# Finding the strain along [0001] under uniaxial stress that gives ZrHfGeN (R3m) a chosen volume per atom

At which strain along [0001] under uniaxial stress does the volume per atom of ZrHfGeN (R3m) come to 15.254 Å³? The tolerance is 0.010 Å³. To answer this, I ran PBEsol calculations in VASP. We were limited to runs at -3, -1.5, 0, +1.5 and +3 %.

A first run is made at 0 %. It gives 15.306 Å³. So far the result is too high. Since stretching a crystal usually gives it more volume, the next setting should be -3 %. The run with -3 % gives 15.202 Å³. A straight line through the last two runs reaches the target at about -1.5 %. The nearest available setting is -1.5 %. It gives 15.255 Å³. This value is close enough to 15.254 Å³. No further runs are needed.